# Adjusting strain along [110] under uniaxial stress to bring In2Au (antifluorite) to a target transverse strain

I search for the strain along [110] under uniaxial stress that gives In2Au (antifluorite) a transverse strain of 0.788 % (tolerance 0.070 %), calculating with PBEsol in the unnamed code. Runs are possible at -2, -1, +1 and +2 % only, so I have to work with those points.

The first setting I try is +1 %. Result: -0.318 %.
The last result is too low, and a crystal that is stretched in one direction usually shrinks across it. I therefore chose -2 % as the next setting. Result: 0.748 %.
Close enough to 0.788 %. I stop the search after two runs.